Objective: find the biaxial strain in the (0001) plane at which the volume per atom of TaWN2 (P3m1) reaches 12.824 Å³ within 0.030 Å³. Each run is a PBE calculation in VASP 6.6.1. Runs are available only at the following settings: 0, +1.5, +3 and +4.5 %.

At 0 %, the calculated value is 12.602 Å³. As stretching a crystal usually gives it more volume, a value that is too low indicates on which side to continue. The next run uses +3 % and yields 12.996 Å³. A straight line through the last two runs reaches the target at about +1.7 %. The nearest available setting is +1.5 %, which gives 12.809 Å³. The tolerance is met. No further runs are made.